A search for a wanted effective electron mass among crystals of space group Pmm2

The question is which of 11 crystals of space group Pmm2 has an effective electron mass of 0.41 mₑ, within 0.02 mₑ. The effective electron mass is calculated for one candidate at a time, with PBE in VASP 6.6.1.

The following table lists the band gap of the candidates. Each value is taken from earlier calculations.

```
candidate,band gap (eV)
Al2GaInSb4,0.3
Ba2SrZr3O9,3.2
Sc5In3N8,0.9
BaSrZr2O6,3.2
Mg2ScTaO6,2.6
Al8AsP7,1.5
Sc2AlGaIn2N6,1.4
LaTaPb2O6,2.0
AlGaIn2P4,1.2
Zn3HgSe2S2,0.6
B4SbAs2P,0.7
```

We use a rule from earlier results for crystals of space group Pmm2. In these crystals, the effective electron mass mostly rises with the band gap. So a larger band gap points to a larger effective electron mass.

First, Sc5In3N8 is calculated. Its effective electron mass is 0.34 mₑ. This is below the target. A larger band gap should help. AlGaIn2P4 has a band gap of 1.2 eV, and its result is 0.10 mₑ. AlGaIn2P4 did not bring the value closer to the target. The rule of thumb fails in this case. So the band gap does not settle everything. We go on with the search. Since the result is too low, the next candidate has a larger band gap. It is Mg2ScTaO6, whose band gap is 2.6 eV. The calculation gives 0.48 mₑ. Drawing a straight line through the two latest results gives a band gap of about 2.3 eV. The nearest candidate left is LaTaPb2O6, with a band gap of 2.0 eV. Its result is 0.41 mₑ. The value meets the target of 0.41 mₑ. The search ends with this crystal.